Sought is the strain along [11-20] under uniaxial stress at which LaGdSO2 (P3m1) has a transverse strain of 0.5 % (within 0.1 %). Calculations with PBE in VASP are used for this. No settings other than -3, -1.5, +1.5 and +3 % are accessible for the runs.

The first run is made at +1.5 %, and -0.5 % is obtained. Because a crystal that is stretched in one direction usually shrinks across it, a value that is too low indicates on which side the next setting should lie. The setting -3 % was taken and yielded 1.0 %.

About -1.5 % is obtained as a linear estimate from the last two runs. -1.5 % is the nearest setting available, and 0.5 % is found there. With this, the target of 0.5 % is met within the tolerance, and the search is ended.